# Finding the biaxial strain in the (10-10) plane that gives ZnCuSeS (P3m1) a target in-plane stress

The question is which biaxial strain in the (10-10) plane brings the in-plane stress of ZnCuSeS (P3m1) to −0.8 GPa within 0.2 GPa. I calculate this with SevenNet-l3i5 in SevenNet. My calculations cover -2, -1, +1 and +2 % and nothing else.

At +1 %, the first result is 0.9 GPa.

So far the result is too high, and more stretching needs more tensile stress. I therefore tried −1 % next and got −0.9 GPa.

This result is within the tolerance, which ends the search after two runs.